## Searching crystals that contain tin for a wanted minimum direct gap

The search covers 8 crystals that contain tin. Target: a minimum direct gap of 1.94 eV, within 0.05 eV. Each run is one r2SCAN+D3(BJ) calculation in GPAW for one candidate.

Each candidate's formation energy has been calculated before. The values are listed below.

| candidate | formation energy (eV/atom) |
|---|---|
| HfSnSe2S2 (P-3m1) | -1.08 |
| GeSn2Se5S (Cm) | -0.37 |
| SnCl4 (P2/c) | -1.16 |
| ZrSnSe4 (P-3m1) | -1.02 |
| GeSnTeSe (P-6m2) | -0.14 |
| CdSnS2 (R3m) | -0.47 |
| ZrSn2Se3S3 (Cm) | -0.88 |
| SnS2 (CdI2 type) | -0.61 |

In crystals that contain tin, formation energy and minimum direct gap mostly move in opposite directions: a higher formation energy goes with a smaller minimum direct gap. Earlier results show this, and we use it here. The first candidate is CdSnS2. Its minimum direct gap comes out at 1.01 eV. This is too low. So the next crystal should have a lower formation energy. We take ZrSnSe4, with formation energy -1.02 eV/atom. It gives 1.30 eV. Below the target. Next candidate: SnCl4, with a lower formation energy of -1.16 eV/atom. Result: 2.93 eV. A straight line through the last two results puts the target at a formation energy of about -1.07 eV/atom. Of the remaining candidates, HfSnSe2S2 comes nearest (-1.08 eV/atom). It gives 1.41 eV. The search ends here without a match. The results so far and the search rule place the wanted formation energy between -1.16 eV/atom and -1.08 eV/atom. No untried candidate falls in that range. The closest result is that of HfSnSe2S2, at 1.41 eV.